The question is which of 10 crystals that contain silicon has an effective hole mass of 2.19 mₑ, within 0.06 mₑ. The effective hole mass is calculated with LDA in GPAW, one candidate at a time. Earlier calculations give the band gap of each candidate, as listed in the table below.

| candidate | structure | band gap (eV) |
|---|---|---|
| ScInSi2O7 | C2 | 3.73 |
| Si7SnC8 | F-43m | 1.40 |
| TiSi2C3 | I-4m2 | 0.79 |
| SiGe2SnO8 | C2/m | 2.15 |
| Ca4SiBr4 | P-43m | 0.44 |
| Ca4SiIBr3 | P-43m | 0.38 |
| SiSe2 | Fdd2 | 2.05 |
| BaAlSiH | P3m1 | 0.57 |
| Zn2SiGeP4 | I-4 | 0.97 |
| Al2Si2O7 | Fd-3m | 3.71 |

Among crystals that contain silicon, a larger band gap has generally gone together with a larger effective hole mass in earlier results, which helps to decide which candidate to try. The calculation for SiGe2SnO8, the first candidate, yields an effective hole mass of 1.33 mₑ. Since the result lies below the target, the next candidate should have a larger band gap. The crystal ScInSi2O7, with 3.73 eV, gives 2.16 mₑ. This result lies within the tolerance, and the crystal is the one sought.